**Mean nearest-neighbour distance of Zr2GaNi8Ag (R3m) as a function of biaxial strain in the (0001) plane**

For Zr2GaNi8Ag (R3m), the biaxial strain in the (0001) plane is sought at which the mean nearest-neighbour distance equals 2.485 Å to within 0.002 Å. Each run uses SevenNet-l3i5 in SevenNet. Calculations are available only at -3, -2, -1 and 0 %.

The first run, at 0 %, gives 2.532 Å. Given that stretching a crystal usually moves its atoms apart and that the present value is too high, the next run uses -2 %. Its result is 2.504 Å. A straight line through the last two runs reaches the target at about -3.4 %. The nearest available setting is -3 %, which gives 2.486 Å. The target value 2.485 Å is reached within the tolerance, which ends the search.